Screening crystals of space group R-3m for a target density

The target is a density of 8.583 g/cm³, within 0.200 g/cm³, among 13 crystals of space group R-3m. The density is obtained for one candidate at a time from PBE calculations in Quantum ESPRESSO.

The following table gives the mean atomic mass of every candidate, which is known in advance.

| candidate | mean atomic mass (u) |
|---|---|
| BeAg4O6 | 48.77 |
| MnMo3 | 85.70 |
| NaBiS2 | 74.02 |
| BeCu4O6 | 32.65 |
| GeSb2Te4 | 118.08 |
| TiMo2B6 | 33.85 |
| FeCo2Ni | 58.10 |
| Sc4GaN5 | 31.96 |
| K4PtMoF12 | 37.52 |
| InNi | 86.76 |
| BeAu4O6 | 81.17 |
| AuPd | 151.69 |
| TaMo3N4 | 65.60 |

In earlier results for crystals of space group R-3m, the mean atomic mass and the density mostly rise together: a higher mean atomic mass goes with a higher density. This is used to select candidates. A first calculation for BeAu4O6 yields 8.837 g/cm³. As the value exceeds the target, the next candidate is chosen with a lower mean atomic mass. This is TaMo3N4 (65.60 u), which yields 10.529 g/cm³. For TaMo3N4, the result deviates further from the target, which the rule of thumb does not predict. Factors other than the mean atomic mass evidently contribute, and the search continues. Since the value is too high, a candidate with a lower mean atomic mass follows, namely BeAg4O6 with 48.77 u. The calculation gives 5.456 g/cm³. A straight line through the last two results puts the target at a mean atomic mass of about 59.14 u. Of the remaining candidates, FeCo2Ni comes nearest (58.10 u), and it gives 8.687 g/cm³. Having reached the target after four runs, the search ends with this crystal.